## Tuning the band gap of Sc2InN3 (C2/m) by shear strain between [010] and [001]

We looked for the shear strain between [010] and [001] at which Sc2InN3 (C2/m) has a band gap of 1.314 eV, to within 0.008 eV, using PBEsol in Quantum ESPRESSO. Only the settings 0, +1.8, +3.6 and +5.4 % were available for the runs.

The first run, at 0 %, gave 1.409 eV.

After the first run at the end of the range gave too high a value, the only settings left were on one side of it. We ran +1.8 % next. The result was 1.386 eV.

The direction was right, but the step fell short. We went further, to +3.6 %, and got 1.314 eV.

This was close enough to 1.314 eV, which ended the search after three runs.

The table below lists every run in the order it was carried out.

```
strain (%)  band gap (eV)
0                   1.409
1.8                 1.386
3.6                 1.314
```